**Volume per atom of Ba2NbFeO6 (P4/mmm) as a function of strain along [001] under uniaxial stress**

The aim is to find the strain along [001] under uniaxial stress for which Ba2NbFeO6 (P4/mmm) has a volume per atom of 14.265 Å³, with a tolerance of 0.010 Å³. Each run is a calculation with PET-OMat-S in UPET. Results can be looked up for the settings 0, +1.2, +2.4 and +3.6 %, but not for any intermediate setting.

We start at 0 %, which gives 13.983 Å³.

We know that stretching a crystal usually gives it more volume. With the value too low, the next run uses +2.4 % and gives 14.165 Å³.

A straight line through the last two runs reaches the target at about +3.7 %. The nearest setting available is +3.6 %, which gives 14.260 Å³.

This meets the target within the tolerance. In total the search took three runs.